The question is at which strain along [001] under uniaxial stress the effective hole mass of In2Ge2O7 (C2/m) reaches 1.223 mₑ, within 0.002 mₑ. Calculations with PBEsol in the unnamed plane-wave code answer it. The available runs are limited to -2.4, -1.2, 0, +1.2 and +2.4 %.

A first run is made at 0 %. The result is 1.227 mₑ. This is above the target. A second run, at +2.4 %, is needed to find the direction. It gives 1.329 mₑ. The value moved away from the target. So the next run is at −2.4 %, on the other side. It gives 1.103 mₑ. Between −2.4 % and 0 %, the value passes the target. So −1.2 % is tried next. It gives 1.222 mₑ. With this, the target is reached. Four runs were needed in total. By interpolation between the runs, 1.223 mₑ itself would lie at about −0.96 %.